Which of the crystals that contain bismuth has the wanted minimum direct gap

There are 14 crystals that contain bismuth to choose from. We want one whose minimum direct gap is 0.786 eV, within 0.080 eV, and we calculate one candidate at a time with PBE in GPAW. For every candidate, the mean nearest-neighbour distance is already known from earlier calculations. Here they are.

```
candidate       structure  mean nearest-neighbour distance (Å)
Al3BiAs2O12            C2                                1.753
In3BiO6                R3                                2.181
YNiBi        half-Heusler                                2.807
SrMg2Bi2            P-3m1                                3.064
BaCaYBiO6           F-43m                                2.292
NaSr3BiO6            R-3c                                2.268
BiS2                 C2/m                                2.442
LiBiSe2              R-3m                                2.880
Al3BiSb2            I-4m2                                2.714
RbMnBi             P4/nmm                                3.138
Bi2SO2              P-3m1                                2.477
KGe2BiP4              I-4                                2.494
Ca2TaBiO6            I4/m                                2.129
RbZr2BiO6          P4/mmm                                2.238
```

For crystals that contain bismuth, earlier results suggest a pattern. Where the mean nearest-neighbour distance is larger, the minimum direct gap is mostly smaller. We let this guide the search.

The search opens with Ca2TaBiO6, whose minimum direct gap turns out to be 2.489 eV. Too high. To bring the value down, we move to a larger mean nearest-neighbour distance. The next candidate is LiBiSe2 with 2.880 Å, and it gives 0.984 eV. From the last two points, a straight line gives a mean nearest-neighbour distance of about 2.979 Å for the target. We pick SrMg2Bi2, whose mean nearest-neighbour distance of 3.064 Å is nearest, and obtain 0.496 eV. Let us take stock. The results so far, combined with the rule that guided our choices, say that the crystal we seek should have a mean nearest-neighbour distance between 2.880 Å and 3.064 Å. Checking the list of untried candidates, we find none in this range. The search therefore ends without a find. For comparison, the closest value seen across three runs was 0.984 eV, for LiBiSe2.